We seek the pressure at which H2SeC4N (P2_1/c) attains a density of 2.42 g/cm³, within 0.01 g/cm³, using r2SCAN+D3(BJ) calculations in the unnamed plane-wave code. Calculations are, however, available only at 0, 0.5, 1 and 1.5 GPa, so the answer must be drawn from these settings alone.

We begin at 1.5 GPa, which gives 2.64 g/cm³. Because pressure raises the density, a value that is too high indicates which side of the range to explore. The next run, at 1 GPa, yields 2.58 g/cm³. Drawing a straight line through the two most recent results, one expects the target at roughly -0.33 GPa. At 0 GPa, the nearest available setting, the value is 2.42 g/cm³. This agrees with the target of 2.42 g/cm³ to within the tolerance, and the search ends after three runs.